This search looks for the biaxial strain in the (001) plane at which the band gap of Si2GeN4 (Pm) comes to 3.21 eV, within 0.04 eV. Each run uses PBEsol in SIESTA 5.4.2. The crystal structures were relaxed beforehand with another method, PBE. Only the values 0, +1, +2 and +3 % can be sampled in the calculations.

A first run at 0 % yields 3.49 eV.

Run one used the outermost setting, and the value came out too high. The remaining settings are all on one side. The search moved to +2 %. This run gave 3.12 eV.

Since the target falls between the values at 0 % and +2 %, the next run is at +1 %. It gives 3.32 eV.

The results for +1 % and +2 % lie on either side of the target of 3.21 eV. These settings are neighbours. Neither is within the tolerance, so no setting fits. The nearest result is 3.12 eV, from +2 %. Between the two, a straight line reaches the target at about +1.6 %.